# Screening crystals of space group P-43m for a target minimum direct gap

The minimum direct gap of 8 crystals of space group P-43m is calculated one by one with PBEsol+D3(BJ) (GPAW) until one reaches 1.095 eV within 0.100 eV. Candidates with their volume per atom, as calculated before:

```
candidate  volume per atom (Å³)
AlB3N4                     6.89
GaAl3N4                   10.70
Zn4TeSe3                  22.88
ZnCd3Te4                  31.06
Zn4SeS3                   19.41
Ga4AsP3                   20.66
Ga4SbP3                   21.85
ZnCd3Se4                  25.66
```

Previous results for crystals of space group P-43m: larger volume per atom, mostly smaller minimum direct gap. Used to order the candidates.

Run 1, AlB3N4: minimum direct gap 3.428 eV.

Above target. The next candidate, Ga4SbP3, has a larger volume per atom of 21.85 Å³ and returns 0.425 eV.

Linear estimate: volume per atom about 18.51 Å³. Closest remaining candidate Zn4SeS3 (19.41 Å³): 1.896 eV.

Linear estimate puts the volume per atom at about 20.74 Å³, so Ga4AsP3 (20.66 Å³) is next. It gives 1.186 eV.

That meets the target of 1.095 eV, so this crystal is the one looked for. Stopped after four runs.